**Tuning the volume per atom of In2SbAsTe5Se (Pm) by biaxial strain in the (001) plane**

The aim is to find the biaxial strain in the (001) plane at which In2SbAsTe5Se (Pm) has a volume per atom of 28.45 Å³, to within 0.04 Å³. Calculations were carried out with PBE+D3(BJ) in VASP. Calculations are available only at -2, -1, 0, +1 and +2 %.

Starting at 0 %, the calculation returns 28.68 Å³. So far the value is too high. It is known that stretching a crystal usually gives it more volume. The search therefore continues with −1 %, and the result is 28.47 Å³. As this lies within the tolerance around the target value, 28.45 Å³, the search stops here after two runs.